# The density of crystals that contain nitrogen and the search for a target value

The aim is to find, among 15 crystals that contain nitrogen, a crystal whose density is 6.4 g/cm³ within 0.3 g/cm³. Each candidate is calculated in turn with PBE in VASP. The known mean atomic masses of the candidates are listed below.

```
candidate	mean atomic mass (u)
Ca3Sn3N2 (P-3m1)	63.0
AlN (Cmc2_1)	20.5
Ca3Sn3N2 (P4/mmm)	63.0
B4N3 (R-3m)	12.2
Al4N3 (R-3m)	21.4
Zn2SiN2 (P6/mmm)	37.4
Al3Ga3N2 (P4/mmm)	39.8
TaN (P-3m1)	97.5
MgSn6N (P4/mmm)	93.8
SrWN2 (P-3m1)	74.9
Mg2BiN3 (P6/mmm)	49.9
VAl4N5 (C2/m)	22.9
W4N (P-4m2)	149.9
CaZr2N3 (Cmmm)	44.1
Al3BN2 (Cmc2_1)	20.0
```

For crystals that contain nitrogen, earlier results show that the density is mostly higher when the mean atomic mass is higher, so the next candidate is chosen with that in mind.

The first candidate is Al4N3, and its density comes out as 3.7 g/cm³. That lies below the target. Choosing a higher mean atomic mass leads to Mg2BiN3, at 49.9 u, which gives 6.5 g/cm³. This crystal meets the target within the tolerance, which ends the search.